Our question: among 10 crystals of space group Fm-3m, which one has an effective electron mass of 0.74 mₑ, to within 0.05 mₑ? Each candidate is calculated separately with GLLB-SC in GPAW. The geometry of each crystal comes from an earlier relaxation with PBEsol, a separate method. From earlier calculations, we already know the band gap of each candidate. They are listed here.

\begin{tabular}{lr}
\hline
candidate & band gap (eV) \\
\hline
Li3Sb & 1.66 \\
Cs2LiIrC6N6 & 8.11 \\
Cs2TeCl6 & 4.11 \\
Cs2CuBiCl6 & 2.40 \\
Cs2KYCl6 & 9.03 \\
Cs2NaYCl6 & 8.76 \\
Cs2LiYCl6 & 8.43 \\
K3Bi & 1.94 \\
NaNF6 & 4.08 \\
Cs2LiBiBr6 & 4.83 \\
\hline
\end{tabular}

When we look at earlier results for crystals of space group Fm-3m, a larger band gap tends to go with a larger effective electron mass. That gives us a sensible way to choose.

1. To begin, we take Cs2LiIrC6N6, which gives 1.55 mₑ.
2. Too high. The next candidate should have a smaller band gap, so we take Cs2TeCl6, at 4.11 eV, and get 0.75 mₑ.

This lies within the tolerance, so the search ends with this crystal.